The task is to find, among 14 crystals of three elements, a crystal with a refractive index at 589 nm with excitons of 1.331, to within 0.030. Each candidate is calculated separately with HSE06+BSE in VASP. The crystal structures were relaxed beforehand with HSE06, a different method from the one used for these values. Earlier calculations provide a useful starting point. The table lists the energy of the first bright exciton of every candidate.

| candidate | structure | first bright exciton (eV) |
|---|---|---|
| V2Zn2O7 | C2/m | 2.9 |
| ZrSiO4 | F-43m | 5.0 |
| Li6Br3N | P-3m1 | 2.7 |
| BiVO4 | I4_1/amd | 3.4 |
| YAsO3 | R3m | 4.9 |
| MgCN2 | I-42d | 4.5 |
| Si5SnN8 | Pm | 4.1 |
| AlCuO2 | R-3m | 3.6 |
| TiSiO4 | P2_1 | 4.0 |
| BaTiO3 | Amm2 | 3.9 |
| BaSnF6 | R-3m | 6.0 |
| CaPb3F8 | Pm-3m | 4.8 |
| NaBF4 | Cmcm | 8.8 |
| ZnCN2 | I-42d | 4.5 |

Among crystals of three elements, a higher energy of the first bright exciton has mostly gone with a lower refractive index at 589 nm with excitons in earlier results. This helps us decide which candidate to try.

First in line is CaPb3F8. The calculated refractive index at 589 nm with excitons is 1.941. Too high. To bring the value down, we move to a higher energy of the first bright exciton. The next candidate is NaBF4 with 8.8 eV, and it gives 1.346. This is within the tolerance of the target, so this crystal is the one we were looking for.